Task: find the pressure that brings the mean nearest-neighbour distance of InCuTeO (Pmm2) to 2.2311 Å. The result may deviate by 0.0010 Å. We compute with PBEsol in VASP. We can run the calculation at 0, 0.5, 1 and 2 GPa, and at no other setting.

The search begins at 0 GPa. This gives 2.2367 Å. The value so far is too high. We know that pressure usually brings the atoms closer together. The next setting is therefore 1 GPa. It gives 2.2258 Å. Draw a straight line through the last two points. It meets the target near 0.51 GPa. At 0.5 GPa, the closest setting, we get 2.2312 Å. The target of 2.2311 Å is met within the tolerance. The search stops here.